Finding the biaxial strain in the (0001) plane that gives GeSiC2 (R3m) a wanted volume per atom

For GeSiC2 (R3m), we search for the biaxial strain in the (0001) plane that yields a volume per atom of 12.02 Å³, allowing a deviation of 0.04 Å³. Each trial is a calculation with PBE in VASP 6.6.1. In answering it, we can draw only on calculations at 0, +0.8, +1.6 and +2.4 %, the settings at which runs are possible.

A first calculation at 0 % returns 11.91 Å³.

The result up to this point is too low. It is known that stretching a crystal usually gives it more volume, so the setting has to be shifted accordingly, and with +0.8 % the calculation gives 12.09 Å³. No available setting reaches the target. The two neighbouring settings 0 % and +0.8 % bracket 12.02 Å³, yet both results miss it by more than the tolerance. Of these, +0.8 % comes closest with 12.09 Å³, and a linear interpolation places the target at about +0.49 %.